The aim is to find, among 15 crystals that contain tin, one with a bulk modulus of 119.40 GPa, to within 5.00 GPa. Candidates are calculated one after another with SevenNet-0, using SevenNet 0.13.0. From previous calculations, the formation energies of the candidates are:

```
candidate      structure  formation energy (eV/atom)
Ba4Zr2SnPbO12     I4/mmm                     -2.6276
Si4GeSn2             R3m                      0.1025
Si4GeSn3              R3                      0.2758
Ni3Sn2Sb2           C2/m                     -0.2432
SrCaCo8Sn4          I422                     -0.1214
Cu3Ag3Sn2             Pm                      0.0275
Zr2SiSnO8           Pmmm                     -2.5894
Cd2GeSnO6             R3                     -1.4617
GeSnSeS3            Ima2                     -0.2960
AlInGeSnO6            R3                     -1.7802
ZnGeSnO4            Imma                     -1.2624
MgZn2SnO4           C2/m                     -1.4811
SrTi2SnO6          Fm-3m                     -2.7018
AuPd5Sn2            Amm2                     -0.4382
Si10GeSn4C            Cm                      0.2174
```

Earlier results for crystals that contain tin show that those with a higher formation energy mostly have a lower bulk modulus. This guides the choice of the next candidate.

We start with Cd2GeSnO6. Its bulk modulus comes out as 135.73 GPa. Too high, so a higher formation energy is wanted next. ZnGeSnO4, with -1.2624 eV/atom, gives 116.88 GPa. Since this lies within the tolerance, the search ends with this crystal.